The aim is to find the biaxial strain in the (0001) plane at which GaAlN2 (P3m1) has a strain normal to the plane of 1.1 %, to within 0.1 %. Each run uses RPBE in VASP. Results can be obtained at -2.4, -1.2, +1.2 and +2.4 %, but not at intermediate settings.

At −1.2 %, the starting point, the result is 0.5 %.

The current result is too low, and a crystal that is stretched in a plane usually gets thinner across it. This points to −2.4 % as the next setting. The run there gives 1.1 %. This is within the tolerance, and the search ends.